Among 13 crystals that contain rhodium, the one with a minimum optical phonon frequency of 123.9 cm⁻¹, within 3.0 cm⁻¹, was sought. The minimum optical phonon frequency was calculated for one candidate at a time at the PBE level with the unnamed plane-wave code.

The volume per atom of each candidate, as known from earlier calculations, is listed in the following table.

```
candidate,volume per atom (Å³)
TiAlRh2 (P4/mmm),14.305
TaRh3 (Cu3Au type),14.736
Al2RhRu (P4/mmm),13.515
RhRu3 (P-6m2),13.845
YRh3C (Pm-3m),14.526
CoRh (WC type),12.854
Rh2O3 (R-3c),10.843
CaRh2 (cubic Laves),18.027
Y3ScRh4 (Im-3m),19.401
Al6CoRh3Ru2 (Pmmm),13.227
RhPb (NiAs type),21.256
RhSb3 (Im-3),25.747
Zn2RhRu (Heusler),13.818
```

The choice of the next candidate was based on earlier results for crystals that contain rhodium, according to which a larger volume per atom is mostly accompanied by a lower minimum optical phonon frequency.

1. A value of 99.0 cm⁻¹ was obtained for the first candidate, RhPb.
2. A crystal with a smaller volume per atom was required, since the result was too low. For Y3ScRh4, with 19.401 Å³, the calculation yielded 73.2 cm⁻¹.
3. With Y3ScRh4, the result departed from the target despite the rule of thumb, so the volume per atom is evidently not decisive on its own. The search was then continued. Since the value fell short of the target, CoRh, with a smaller volume per atom of 12.854 Å³, was calculated next, yielding 150.3 cm⁻¹.
4. Fitting a straight line to the last two results pointed to a volume per atom of about 15.096 Å³. Next was TaRh3, with 14.736 Å³, the nearest available. Result: 121.3 cm⁻¹.

With this value, the crystal sought was found, and no further candidates were examined.